# On the biaxial strain in the (0001) plane required for a given mean nearest-neighbour distance of CaSi2 (R-3m)

This section seeks the biaxial strain in the (0001) plane that brings the mean nearest-neighbour distance of CaSi2 (R-3m) to 2.669 Å within 0.003 Å, using a series of PET-OMat-S calculations in UPET 0.3.1. The set of settings at which calculations were possible is limited to -2.4, -1.2, 0, +1.2 and +2.4 %.

A first run is made at 0 %, giving 2.650 Å. The value obtained so far is too low. Since stretching a crystal usually moves its atoms apart, the next run uses +2.4 %, which gives 2.682 Å. A straight line through the preceding two runs meets the target at approximately +1.4 %. Since +1.2 % is the nearest setting available, the calculation is made there, giving 2.669 Å. This value meets the target of 2.669 Å within the tolerance, so no further runs are required.

All of the calculations mentioned in the preceding paragraphs are summarised below in chronological order.

```
strain (%)  mean nearest-neighbour distance (Å)
0                                         2.650
2.4                                       2.682
1.2                                       2.669
```